**Ti (hcp): pressure needed for a chosen volume per atom**

This search looks for the pressure that brings the volume per atom of Ti (hcp) to 16.6 Å³, within 0.1 Å³, using PBEsol in VASP. Calculations are available at 0, 5, 10 and 15 GPa and at no other settings.

A first calculation at 10 GPa yields 15.4 Å³. Pressure lowers the volume per atom. With the current value too low, that points to 5 GPa, which gives 16.0 Å³. The last two runs give a linear estimate of about 0.0 GPa. Nearest available: 0 GPa, with 16.6 Å³. Close enough to 16.6 Å³, and the search stops here.